The task: find, among 10 films with (11-20) faces, one with an ionisation energy of 5.7 eV, to within 0.1 eV. Each candidate is calculated separately with SCAN in GPAW. These calculations start from structures relaxed with r2SCAN. Earlier calculations give the band gap of each candidate:

```
candidate         crystal structure             film  band gap (eV)
AlGaBAs3(11-20)                P3m1            9.6 Å           0.85
CdHgTeS(11-20)                 P3m1            4.4 Å           2.02
Al2GaAs3(11-20)                P3m1           10.1 Å           1.08
Al3AsPN(11-20)                 P3m1            7.3 Å           1.69
Cd2PCl(11-20)                  P3m1            4.3 Å           2.18
Si5Sn(11-20)                   P3m1  7.9 Å, H-capped           1.42
Al2GaAsP2(11-20)               P3m1            7.8 Å           1.58
AlGeP(11-20)                   P3m1            9.8 Å           0.55
HgCdTe2(11-20)                 P3m1           11.5 Å           1.06
GeC5(11-20)                    P3m1            8.3 Å           0.64
```

Earlier results for films with (11-20) faces give a useful rule. A larger band gap mostly comes with a higher ionisation energy. So the band gap guides the choice.

We start with Cd2PCl(11-20). The result is 5.9 eV. Since the result is too high, we choose a crystal with a smaller band gap. This is Al3AsPN(11-20), at 1.69 eV. Its result is 5.5 eV. From a straight line through the two most recent points, a band gap of about 1.94 eV is expected to meet the target. Among those left, CdHgTeS(11-20) (2.02 eV) is nearest, and its result is 5.8 eV. The result is within the tolerance of the target. We have found the crystal.